Finding the biaxial strain in the (001) plane for a target in-plane stress in GaAlN2 (P4/mmm)

We look for the biaxial strain in the (001) plane at which GaAlN2 (P4/mmm) has an in-plane stress of 9.24 GPa. A deviation of up to 1.00 GPa is accepted. The calculations use PBEsol in VASP 6.6.1. The available settings are limited to -2.4, -1.2, +1.2 and +2.4 %.

The first run is at -2.4 %. It gives -11.79 GPa. The current value is too low. From physics, more stretching needs more tensile stress. The search therefore moves to +1.2 %. This run gives 4.64 GPa. By a linear estimate, the target lies at about +2.2 %. We take the nearest available setting, +2.4 %. The result is 8.56 GPa. This is within the tolerance of the target. The search stops here.

The table below gives each run in turn. The sequence matches the order of the work.

| strain (%) | in-plane stress (GPa) |
|---|---|
| -2.4 | -11.79 |
| 1.2 | 4.64 |
| 2.4 | 8.56 |